We search 8 crystals that contain aluminium for an effective hole mass of 0.17 mₑ within 0.02 mₑ, running LDA in CP2K 2026.2 for one candidate after another. Before these calculations, all structures had been relaxed with PBE.

For each candidate, the minimum direct gap is already known from previous calculations:

```
candidate          minimum direct gap (eV)
Al5AsP4 (R3m)                          2.2
Al5SbAs3P (R3m)                        0.5
Al4GaAsP4 (Cm)                         1.7
Al4Ga3As7 (R3m)                        0.6
CaLaAlO4 (I4mm)                        3.3
Al3Ga3AsP5 (Pmm2)                      1.4
Al2GaBN4 (P3m1)                        3.5
Sc4AlInN6 (C2)                         1.7
```

The choice of candidate follows a trend seen in earlier results for crystals that contain aluminium: a larger minimum direct gap mostly comes with a larger effective hole mass.

First, Al2GaBN4 is calculated, giving an effective hole mass of 0.76 mₑ. Above the target, so the search turns to a smaller minimum direct gap. Sc4AlInN6, at 1.7 eV, yields 0.53 mₑ. Too high. The next candidate, Al4Ga3As7, has a smaller minimum direct gap of 0.6 eV and gives 0.12 mₑ. Since the value is too low, we choose Al3Ga3AsP5, whose minimum direct gap is larger at 1.4 eV. The result is 0.25 mₑ. Status: no hit. The results collected so far and the search rule narrow the minimum direct gap of the wanted crystal to between 0.6 eV and 1.4 eV. None of the candidates not yet run lies inside this window. The closest value was 0.12 mₑ, for Al4Ga3As7.